The biaxial strain in its plane at which the ionisation energy of AlCl3 (single layer) reaches 7.91 eV, within 0.01 eV, was sought by calculations at the PBEsol level with VASP 6.6.1. For this search, computations are limited to the settings -2, -1, 0, +1 and +2 %.

The first run, at 0 %, gave 7.88 eV.

With the value below the target and only one run available, a second point was required. At +1 %, 7.93 eV was obtained.

No setting is found that meets the tolerance. The results for the neighbouring settings 0 % and +1 % enclose the target of 7.91 eV without reaching it closely enough. The best result, 7.93 eV, is recorded for +1 %. Linear interpolation gives about +0.6 % as the point where the target would be met.